## A search among point defects in crystals that contain molybdenum for a chosen maximum gap near the Fermi level

Of 13 point defects in crystals that contain molybdenum, the aim was to identify one with a maximum gap near the Fermi level of 0.344 eV, to within 0.010 eV. The maximum gap near the Fermi level was obtained with rev-vdW-DF2 in Quantum ESPRESSO, candidate by candidate. Values of the distance to the site's neighbours for all candidates came from earlier calculations and are shown below.

| candidate | crystal structure | defect | mean distance to neighbours (Å) |
|---|---|---|---|
| WMoTe2Se2 | P3m1 | 12.5% As | 2.551 |
| WMoSeS3 | P3m1 | Ta-doped, cell of 24 atoms | 2.450 |
| MoTe2 | P6_3/mmc | 25% I | 2.861 |
| WMoS4 | P-6m2 | Nb-doped, +1.6% biaxial strain in the (0001) plane, cell of 24 atoms | 2.453 |
| Mo2Te2SeS | P3m1 | Ta-doped, cell of 24 atoms | 2.618 |
| WMoTe3S | P3m1 | Cl-doped, cell of 24 atoms | 2.571 |
| MoS2 | P6_3/mmc | 25% Cl | 2.566 |
| WMoTeSe3 | P3m1 | Cr-doped, cell of 24 atoms | 2.476 |
| Mo2TeSe2S | P3m1 | 12.5% Cl | 2.543 |
| WMoSe2S2 | P3m1 | Ta-doped, cell of 24 atoms | 2.506 |
| Mo2SeS3 | P3m1 | Cl-doped, cell of 24 atoms | 2.500 |
| WMo2Se2S4 | P3m1 | Br-doped, cell of 36 atoms | 2.634 |
| WMo3Te4S4 | Pm | Ta-doped, cell of 24 atoms | 2.610 |

For point defects in crystals that contain molybdenum, a larger distance to the site's neighbours had mostly coincided with a smaller maximum gap near the Fermi level in earlier results, so candidates were selected with this in mind. The search began with WMoTe2Se2 with 12.5% As, which gave 0.277 eV. The result was too low. A candidate with a smaller distance to the site's neighbours was therefore chosen, Cr-doped WMoTeSe3 at 2.476 Å, and it gave 0.384 eV. A linear estimate from the last two results put the target near a distance to the site's neighbours of 2.504 Å. The closest remaining candidate was Ta-doped WMoSe2S2 (2.506 Å), which gave 0.504 eV. The calculation for Ta-doped WMoSe2S2 did not follow the rule of thumb and led away from the target, so the distance to the site's neighbours was not the only factor. Further candidates were then tried. As the result lay above the target, Mo2TeSe2S with 12.5% Cl was taken next for its larger distance to the site's neighbours of 2.543 Å, and it gave 0.345 eV. This crystal met the target within the tolerance, which concluded the search after four runs.